Tuning the minimum direct gap of Na2CO3 (C2/m) by biaxial strain in the (001) plane

This search looks for the biaxial strain in the (001) plane at which Na2CO3 (C2/m) has a minimum direct gap of 4.02 eV, within 0.01 eV. Each run uses PBEsol in the unnamed code. Runs are available only at -1.5, 0, +1.5 and +3 %.

Starting at +1.5 %, the calculation gives 3.95 eV. The result is too low. To learn the direction, a second run is made at +3 %. It gives 3.90 eV.

The last two runs, joined by a straight line, point to about -0.6 %. The next run is at 0 %, the nearest setting. It gives 3.99 eV. A straight line through the last two runs reaches the target at about -1.0 %. The nearest available setting is -1.5 %. It gives 4.02 eV. This value lies close enough to the target of 4.02 eV. The search is complete.

The runs are summarized in the table below. They appear in the order in which they were carried out.

```
strain (%)  minimum direct gap (eV)
1.5                            3.95
3                              3.90
0                              3.99
-1.5                           4.02
```